# Search over biaxial strain in the (010) plane for a given density of TiTa2C3 (Immm)

The question addressed here is at which biaxial strain in the (010) plane the density of TiTa2C3 (Immm) comes to 11.51 g/cm³, allowing a deviation of 0.01 g/cm³. Calculations with PBE, run in VASP, are used to answer it. The settings available for runs are -1.5, -1, -0.5 and 0 %, and each run uses exactly one of them.

Starting at 0 %, the value obtained is 11.31 g/cm³.

The result up to here was too low. Given that stretching a crystal usually lowers its density, the appropriate next setting was -1 %, and it gave 11.51 g/cm³.

The value of 11.51 g/cm³ obtained at -1 % meets the target, so the search stops here after two runs.